Which of 9 crystals of space group Im-3m has a density of 6.1 g/cm³, within 0.2 g/cm³? The density is calculated for one candidate at a time with SevenNet-0 in SevenNet.

Below, each candidate appears with its known mean atomic mass.

```
candidate    mean atomic mass (u)
Ti4Co7Ge6                      61
Na4Ta3NbO12                    46
Al3FeCo4                       47
Hf4Co7Ge6                      92
Ti3Fe5                         53
Pt3Si7                         78
Zr4Co7Ge6                      71
FeMo7                          91
Ba3CaTi4O12                    42
```

Since earlier results for crystals of space group Im-3m show a higher density mostly where the mean atomic mass is higher, the candidates are chosen with this in mind.

A first calculation, for Hf4Co7Ge6, yields a density of 10.8 g/cm³. With the value above the target, Na4Ta3NbO12 is tried next for its lower mean atomic mass of 46 u. The result is 6.0 g/cm³. Since the result falls within the tolerance of the target, this crystal is the answer and the search ends.